## Searching films that contain manganese for a target net spin moment per atom

Here we go through 10 films that contain manganese, calculating the net spin moment per atom of one at a time with PBEsol in VASP 6.6.1, until one reaches 0.71 μB within 0.07 μB. Earlier calculations give the density of states near the Fermi level for every candidate, as listed here.

\begin{tabular}{lrrr}
\hline
candidate & crystal structure & film & DOS within 0.2 eV of the Fermi level (states/eV per atom) \\
\hline
Mn2AlAu(110) & Pmmm & 4.5 Å & 1.0 \\
MnFe5(100) & C2/m & 10.2 Å & 1.2 \\
MnFeB2(100) & – & 7 Å, Fe at the surface & 0.5 \\
LaMnSi2(001) & Cmcm & 10.0 Å & 0.6 \\
LaMn2Si2(101) & I4/mmm & 3.7 Å & 0.8 \\
MnNi(110) & CsCl type & 12.2 Å & 0.6 \\
La2MnGa3Ge3(111) & – & 10 Å, Ge at the surface & 0.4 \\
BaMn2AsP(101) & – & 7 Å, As at the surface & 0.8 \\
MnFeNi(110) & I4mm & 3.4 Å & 1.1 \\
CsMnP(100) & P4/nmm & 9.5 Å & 0.7 \\
\hline
\end{tabular}

Earlier results for films that contain manganese show that those with a higher density of states near the Fermi level mostly have a larger net spin moment per atom. This guides the choice of candidates. The search begins with La2MnGa3Ge3(111). Its calculated net spin moment per atom is 0.33 μB. Since the value is too low, we move to MnFeB2(100), which has a higher density of states near the Fermi level (0.5 states/eV per atom). The result is 0.78 μB. This crystal meets the target of 0.71 μB, so the search stops after two runs.